The question is at which share of W replaced by Mo the density of WO3 (P2_1/c) reaches 4.5 g/cm³, within 0.1 g/cm³. I answered it with calculations using PBEsol in VASP. Keep in mind that calculations could only be done for 0, 50, 75 and 100 %.

Starting at 50 %, the result is 5.8 g/cm³. Since the value is too high and a single point gives no direction, I tried 75 % next, which gives 5.1 g/cm³. Based on a straight line through the previous two runs, about 96 % should do it. Running at 100 %, the nearest option, gives 4.5 g/cm³. Close enough: the result is within tolerance, and three runs were needed in total.